Among 8 crystals of space group P-4m2, we seek a crystal whose density of states near the Fermi level equals 0.158 states/eV per atom to within 0.010 states/eV per atom. Candidates are calculated one after the other with mBEEF, using VASP 6.6.1.

Values of the volume per atom are available for every candidate from prior calculations. They are given in the table.

\begin{tabular}{lr}
\hline
candidate & volume per atom (Å³) \\
\hline
Ge3Sn & 26.1 \\
TiAl2W5 & 15.0 \\
Ge3Pb & 27.1 \\
Al2TeC & 18.6 \\
Al2W5Mo & 14.9 \\
TaAl2W5 & 15.2 \\
NbAl2W5 & 15.2 \\
Ti2MnAl2FePd2 & 13.5 \\
\hline
\end{tabular}

Within crystals of space group P-4m2, those with a larger volume per atom have in earlier results mostly shown a lower density of states near the Fermi level. The next candidate is chosen with this in mind.

For Al2W5Mo, the first candidate, the calculation gives 0.412 states/eV per atom. The result exceeds the target. The next candidate is therefore Ge3Sn, whose volume per atom is larger at 26.1 Å³. Its result is 0.030 states/eV per atom. The result falls short of the target. The next candidate is therefore Al2TeC, whose volume per atom is smaller at 18.6 Å³. Its result is 0.158 states/eV per atom. The crystal thus meets the target of 0.158 states/eV per atom, and no further candidate is examined.